The biaxial strain in the (11-20) plane at which the mean nearest-neighbour distance of Zn2TeSe (P3m1) reaches 2.499 Å, within 0.001 Å, was determined from Stillinger-Weber calculations performed with LAMMPS. Runs can be performed only at the settings -0.75, 0, +0.75 and +1.5 %, and no intermediate values are accessible.

A value of 2.510 Å resulted from the initial run at 0 %.

The value obtained so far was too high. Since stretching a crystal usually moves its atoms apart, the search moved to −0.75 %, which gave 2.499 Å. The search was completed after two runs, the setting −0.75 % giving 2.499 Å, which satisfies the target.